Exercise: setting the density of states near the Fermi level of MnNi2Sn (Heusler) by changing the share of Mn replaced by Mg

Here the task is to tune the share of Mn replaced by Mg until the density of states near the Fermi level of MnNi2Sn (Heusler) is 0.569 states/eV per atom, within 0.006 states/eV per atom. The runs are done with PBE in Quantum ESPRESSO. The settings you can choose from are 0, 25, 50, 75 and 100 %, and nothing in between can be run.

Our first run is at 100 %. The result is 0.526 states/eV per atom. Our first run sat at the end of the range of settings, and its value came out too low. Only settings on one side remain, so we try 75 % next, which gives 0.553 states/eV per atom. Fitting a straight line through the last two runs gives about 60 % for the target. The next run is therefore at 50 %, the nearest available setting, and gives 0.571 states/eV per atom. That meets the target of 0.569 states/eV per atom within the tolerance, and the search ends.